### Finding the share of Ga replaced by C that gives GaS (R-3m) a target lattice parameter c

This page tracks a search for the share of Ga replaced by C that brings the lattice parameter c of GaS (R-3m) to 22.9993 Å within 0.0700 Å, with each run done in GPAW 26.7.0 at the r2SCAN+D3(BJ) level. The settings open to us are 0, 7.14, 12.5 and 25 %, and no runs are possible in between.

The search begins at 25 %, where the value is 21.9023 Å. Since the extreme setting we began with gave a value that was too low, the search could only proceed in one direction. Running 7.14 % next gave 22.9980 Å. At 7.14 % we obtain 22.9980 Å, close enough to 22.9993 Å, and the search stops after two runs.